Search among crystals that contain boron for a given density

Among 11 crystals that contain boron, one with a density of 8.62 g/cm³ within 0.40 g/cm³ is sought. HISS calculations in the unnamed plane-wave code, one candidate at a time. The candidates with their known mean atomic mass:

```
candidate         mean atomic mass (u)
B4As3P (Cm)                      37.37
HfNb5B4 (P4/m)                   68.63
B2AsP (Cm)                       31.88
BN (wurtzite)                    12.41
Al3BAs2P2 (Fmm2)                 37.94
MoB (I4_1/amd)                   53.38
WB (I4_1/amd)                    97.33
B2AsN (P-4m2)                    27.64
AlGaBSb3 (Imm2)                  78.80
TiB (I4_1/amd)                   29.34
Hf3B2 (P4/mbm)                  111.42
```

Previous results for crystals that contain boron mostly pair a higher mean atomic mass with a higher density, and candidates are chosen accordingly.

First candidate: B2AsP, 4.27 g/cm³. Since the result falls short, the next pick has a higher mean atomic mass: MoB at 53.38 u, yielding 8.84 g/cm³. This crystal is the one looked for, and the search ends here.